At which strain along [001] under uniaxial stress does the volume per atom of Rb2Te (antifluorite) come to 52.7 Å³? The answer is found by calculations with PBE in SIESTA 5.4.2. A deviation of up to 0.1 Å³ is accepted. Calculations are restricted to the settings -3, -2, -1 and 0 %.

A first calculation is made at −2 %. It returns 52.4 Å³. The value so far is too low. Since stretching a crystal usually gives it more volume, the next setting is taken from the side this points to. That setting is 0 %. It gives 53.0 Å³. A linear estimate from the last two runs puts the target near −1.0 %. The closest setting that can be used is −1 %. It gives 52.7 Å³. The target of 52.7 Å³ is reached within the tolerance. The search stops after three runs.